The question is which of 12 crystals that contain phosphorus has a Debye temperature of 604 K, within 10 K. The Debye temperature was calculated for one candidate at a time, with LDA in VASP 6.6.1. From earlier calculations, the volume per atom is already available for all candidates:

| candidate | structure | volume per atom (Å³) |
|---|---|---|
| Al4Sb2AsP | I-4 | 24.7 |
| Ga2In2SbP3 | Cmm2 | 24.1 |
| Ga4Sb2AsP | I-4 | 24.0 |
| Al2GaSbP2 | P3m1 | 22.7 |
| CsBa2PBr2 | P-6m2 | 36.7 |
| Ga2AsP | P3m1 | 20.8 |
| Al3As2P | Imm2 | 21.7 |
| ScP | rock salt | 17.7 |
| In3AsP2 | I-4m2 | 25.7 |
| Al2PN | R3m | 14.7 |
| In4Sb3P | P-43m | 31.3 |
| InPS4 | I-4 | 22.6 |

For crystals that contain phosphorus, previous results indicate that the volume per atom and the Debye temperature tend to move in opposite directions: where the volume per atom is larger, the Debye temperature is mostly lower. This informs the order of candidates.

For the first candidate, Ga2AsP, the Debye temperature comes out as 384 K. That is too low, so the next candidate should have a smaller volume per atom: Al2PN, at 14.7 Å³. It gave 605 K. This is the crystal in question, and the search ends after two runs.